At what share of Al replaced by In does AlBN2 (P3m1) have a band gap of 2.1 eV, within 0.2 eV? LDA runs in GPAW 26.7.0 are used to find out. At 0, 33.3, 66.7 and 100 % a run is possible, and at no other setting.

Starting at 0 % yields 4.0 eV.

Already at an end of the range, the first run gave a value that is too high. That leaves settings on one side only. Next is 33.3 %, which gives 3.1 eV.

The last two results, joined by a straight line, point to about 70 %. At 66.7 %, the closest setting, the value is 2.1 eV.

That is within the tolerance of the target, so the search ends.